**Selecting among crystals that contain magnesium by their band gap**

Our target is a band gap of 3.23 eV, within 0.10 eV, among 10 crystals that contain magnesium. Candidates are calculated one at a time with mBJ in VASP. Before the calculations reported here, each structure was relaxed with PBE.

We start from the mean atomic mass, known in advance for all candidates:

```
candidate,structure,mean atomic mass (u)
MgS,wurtzite,28.18
Mg3ZnO4,P-6m2,25.29
MgZn2CdSe4,Pm,72.92
MgZnSe2,Cmmm,61.91
LiMg6AlO8,P4/mmm,19.23
MgO,wurtzite,20.15
MgZnS2,Pmc2_1,38.45
MgZn7O8,P3m1,38.12
MgSnO2,Pm,43.75
MgZn3SeS3,Amm2,49.45
```

Earlier work on crystals that contain magnesium shows that their mean atomic mass and band gap mostly move in opposite directions: a higher mean atomic mass tends to mean a smaller band gap. This informs our choice.

The search starts with MgO, which gives 5.59 eV. Being above the target, this calls for a candidate with a higher mean atomic mass. MgZn3SeS3, at 49.45 u, gives 3.27 eV. This meets the target of 3.23 eV within the tolerance, so the search ends with this crystal.